**Search among films that contain tellurium for a given electron affinity**

Which of 15 films that contain tellurium has an electron affinity of 4.294 eV within 0.030 eV? Electron affinity is calculated one candidate at a time with r2SCAN+rVV10 in VASP. Structures were relaxed beforehand with r2SCAN.

The band gap of the candidates, from earlier calculations:

| candidate | crystal structure | film | band gap (eV) |
|---|---|---|---|
| Cd2HgTe2S(010) | Imm2 | 8.9 Å | 1.01 |
| InTlTe2(101) | I4/mcm | 10.9 Å | 1.11 |
| MgHg2Te3(100) | I-4m2 | 9.2 Å | 1.28 |
| RuTe2(001) | Pa-3 | 12.8 Å | 0.53 |
| MgTe(11-20) | wurtzite | 11.4 Å | 3.25 |
| Ge2Sb2Te5(010) | Cm | 12.0 Å | 0.61 |
| PbTe(110) | rock salt | 11.4 Å | 0.49 |
| GeSb2Te2Se2(10-11) | R-3m | 10.6 Å | 0.20 |
| PdTeSe(11-20) | P3m1 | 3.9 Å | 0.68 |
| Cd2TeSe(100) | Pmn2_1 | 8.9 Å | 1.77 |
| GeSnTeSe(11-20) | R3m | 8.4 Å | 0.93 |
| Cd5TeSe2S2(100) | I-4m2 | 8.6 Å | 1.50 |
| Hg2TeSe(11-20) | R3m | 9.1 Å | 0.87 |
| CdTe(10-10) | wurtzite | 7.9 Å | 1.77 |
| ZnHg2Te3(010) | Imm2 | 13.8 Å | 0.89 |

For films that contain tellurium, earlier results link a larger band gap mostly to a smaller electron affinity. The choice of candidates follows this.

First candidate: Hg2TeSe(11-20), 4.451 eV. The value is above the target, so the next candidate has a larger band gap. This is InTlTe2(101) (1.11 eV), which gives 3.975 eV. Linear estimate for band gap: about 0.95 eV. Next GeSnTeSe(11-20), the nearest remaining at 0.93 eV: 4.045 eV. Below the target, so a smaller band gap is tried next. ZnHg2Te3(010), at 0.89 eV, gives 4.295 eV. ZnHg2Te3(010) meets the target with 4.295 eV, after four runs.